At what biaxial strain in the (100) plane does the in-plane stress of SnSiO4 (Cmmm) come to -4.3 GPa, within 0.8 GPa? The runs below, done with PBE in VASP, answer this. Keep in mind that we can run it at -1.6, -0.8, +0.8 and +1.6 %, and at no other setting.

At -1.6 %, the first calculation gave -8.3 GPa. The value so far is too low. Since more stretching needs more tensile stress, the next setting belongs on the side that corrects this, so I tried -0.8 %, which gives -3.9 GPa. That meets the target within the tolerance, so there was no need to go further. In all, the search used two runs.